Searching among crystals of space group P6_3mc for a target mean nearest-neighbour distance

Looking for a mean nearest-neighbour distance of 1.85 Å within 0.04 Å among 16 crystals of space group P6_3mc, calculating one candidate at a time with SevenNet-0 in SevenNet 0.13.0. Here is the mean atomic mass for every candidate, known before the search:

\begin{tabular}{lr}
\hline
candidate & mean atomic mass (u) \\
\hline
YNbInC & 77.16 \\
NbSiC2 & 36.25 \\
GeC & 42.32 \\
TaSiC2 & 58.26 \\
Si2GeC3 & 27.47 \\
Ba3AlPO7 & 48.49 \\
VMnFe4 & 54.88 \\
CaIn2AsP & 75.12 \\
Al2CuIr & 77.43 \\
TiNbInC & 66.90 \\
CaHgSO & 72.18 \\
YAuSn & 134.86 \\
CuCSN & 30.41 \\
AgSnN & 80.20 \\
MgAuSn & 113.33 \\
TaMnFe4 & 76.54 \\
\hline
\end{tabular}

In earlier results for crystals of space group P6_3mc, those with a higher mean atomic mass mostly showed a larger mean nearest-neighbour distance. So we lean on the mean atomic mass when choosing.

1. Run 1 is Al2CuIr, and the mean nearest-neighbour distance comes out as 2.51 Å.
2. Since the value exceeds the target, the next candidate is CuCSN, whose mean atomic mass is lower at 30.41 u. Its result is 1.48 Å.
3. Drawing a straight line through the two latest points suggests a mean atomic mass near 47.30 u. So next is Ba3AlPO7 (48.49 u): 1.87 Å.

This is the crystal we were looking for, found after three runs.